Screening of crystals that contain copper for a given bulk modulus

Among 13 crystals that contain copper, we seek one with a bulk modulus of 62.7 GPa within 5.0 GPa. The calculations use MACE-MPA-0 as implemented in MACE, one candidate at a time.

The following table lists the volume per atom of every candidate from earlier calculations.

| candidate | structure | volume per atom (Å³) |
|---|---|---|
| NiCu2Sn | Pm | 13.84 |
| AlCuSn2O6 | R3 | 11.31 |
| Al2CuAgO4 | P-6m2 | 10.92 |
| Ta3Nb3Co4Cu2 | I4/mmm | 14.48 |
| Ni2Cu3 | Immm | 11.52 |
| Ni2CuRu | R3m | 12.09 |
| CoCu3Sb2 | P4mm | 15.56 |
| Rb4CuIrC4 | P-3m1 | 26.13 |
| Sc4Al3Cu | Im-3m | 18.92 |
| CoCuPt | P3m1 | 13.25 |
| In4CuAu | I422 | 21.72 |
| AlCuTe2 | Ama2 | 28.25 |
| ErNiCuSi2 | I-4m2 | 15.32 |

Among crystals that contain copper, those with a larger volume per atom mostly have a lower bulk modulus, according to earlier results. The search uses this trend.

CoCuPt is calculated first. The result is 184.2 GPa.

The result is too high. We therefore pick a crystal with a larger volume per atom: Rb4CuIrC4, at 26.13 Å³. It gives 36.3 GPa.

This falls short of the target. The next candidate has a smaller volume per atom. We choose In4CuAu, with 21.72 Å³, which yields 60.4 GPa.

This crystal is therefore the one sought, and the search ends.